To identify which of 14 crystals of space group R32 that contain lead has a volume per atom of 19.2 Å³ within 0.3 Å³, we calculate the candidates one at a time with PBE in VASP. The table collects the mean atomic mass of the candidates, which we know before starting.

```
candidate,mean atomic mass (u)
Sc2ZrPbO6,48.43
HfFe2PbO6,59.34
CeAl2PbO6,49.73
HfAl2PbO6,53.56
Ta3Nb3Pb2,154.50
SrAl2PbO6,44.48
TiAl2PbO6,40.50
Zn5Pb,89.02
Ti2SnPbO6,51.76
CeGa2PbO6,58.28
CeIn2PbO6,67.30
BaAl2PbO6,49.45
Au3Pb2Sb3O8,93.66
Ti2NbPbO6,49.18
```

The choice follows a trend from earlier results for crystals of space group R32 that contain lead: those with a higher mean atomic mass mostly show a larger volume per atom.

Starting with Sc2ZrPbO6, we find a volume per atom of 13.2 Å³.

The value falls short of the target, and we choose Au3Pb2Sb3O8, whose mean atomic mass is higher at 93.66 u. It gives 16.0 Å³.

The last two results place the target at a mean atomic mass of about 145.35 u on a straight line. Nearest among the remaining crystals is Ta3Nb3Pb2 (154.50 u), which gave 19.4 Å³.

This crystal therefore matches the target of 19.2 Å³, and the search stops after three runs.